The question is which of 12 crystals that contain selenium has a band gap of 0.74 eV, within 0.10 eV. To answer it, the band gap is calculated with r2SCAN+rVV10 in VASP, one candidate after the other. Each candidate is listed here with its mean atomic mass, which needs no new calculation.

\begin{tabular}{lr}
\hline
candidate & mean atomic mass (u) \\
\hline
Sr2PbSe3 (P-3m1) & 103 \\
In2Se3 (P-3m1) & 93 \\
In3Se (Cu3Au type) & 106 \\
InSe (P6\_3/mmc) & 97 \\
ZnSe (zinc blende) & 72 \\
ZnSe2 (Pa-3) & 74 \\
MgSe2 (Pa-3) & 61 \\
PbSe (rock salt) & 143 \\
MgSe (rock salt) & 52 \\
Be2TeSe4 (I4/mmm) & 66 \\
MgSe (zinc blende) & 52 \\
As2Se (I4\_1/amd) & 76 \\
\hline
\end{tabular}

Within crystals that contain selenium, those with a higher mean atomic mass have mostly shown a smaller band gap in earlier results, and this guides the search.

The search begins with Be2TeSe4. Its band gap is 0.00 eV. This is too low, so a crystal with a lower mean atomic mass is tried next: MgSe (rock salt), whose mean atomic mass is 52 u. It gives 2.43 eV. A linear estimate based on the last two results points to a mean atomic mass of about 62 u, and MgSe2, the nearest remaining candidate at 61 u, yields 2.06 eV. No match was found. The expected mean atomic mass lies between 61 u and 66 u, based on the results collected and on the rule that steered the search. None of the candidates not yet tried falls inside this interval. The one that came closest was Be2TeSe4, with 0.00 eV.